# Finding a suitable mean nearest-neighbour distance among crystals of space group R3 that contain oxygen

Which of 13 crystals of space group R3 that contain oxygen has a mean nearest-neighbour distance of 1.8707 Å, within 0.0070 Å? To answer this, we calculate the mean nearest-neighbour distance with r2SCAN in the unnamed plane-wave code, one candidate at a time.

The following table lists the candidates together with their mean atomic mass, which is already known.

```json
[
  {"candidate": "LuScAlGaO6", "mean atomic mass (u)": 41.3},
  {"candidate": "ScAlBi2O6", "mean atomic mass (u)": 58.6},
  {"candidate": "Mg2HfSnO6", "mean atomic mass (u)": 44.2},
  {"candidate": "MgZnGe2O6", "mean atomic mass (u)": 33.1},
  {"candidate": "MgSc2HfO6", "mean atomic mass (u)": 38.9},
  {"candidate": "ZnCuGe2O6", "mean atomic mass (u)": 37.0},
  {"candidate": "Mg2Zn3CdO6", "mean atomic mass (u)": 37.8},
  {"candidate": "MgZnSn2O6", "mean atomic mass (u)": 42.3},
  {"candidate": "Sc3AlO6", "mean atomic mass (u)": 25.8},
  {"candidate": "ZrTiZn2O6", "mean atomic mass (u)": 36.6},
  {"candidate": "Zn2GeSnO6", "mean atomic mass (u)": 41.8},
  {"candidate": "LuSc3Al2Ga2O12", "mean atomic mass (u)": 34.8},
  {"candidate": "MgZnSi2O6", "mean atomic mass (u)": 24.2}
]
```

Since earlier results for crystals of space group R3 that contain oxygen show that a higher mean atomic mass mostly goes with a larger mean nearest-neighbour distance, we can use the mean atomic mass to guide the choice. For the first candidate, MgZnSn2O6, the mean nearest-neighbour distance is 2.0330 Å. Too high. Sc3AlO6, with a lower mean atomic mass of 25.8 u, comes next. It yields 1.9727 Å. This is too high, so a crystal with a lower mean atomic mass comes next: MgZnSi2O6, with 24.2 u. It gives 1.8108 Å. After three runs, it is worth taking stock. The rule behind the search, together with the values computed so far, places the wanted mean atomic mass between 24.2 u and 25.8 u. None of the candidates left to try has a value in that interval, so the search stops at this point. Of the crystals computed, MgZnSi2O6 came closest, at 1.8108 Å.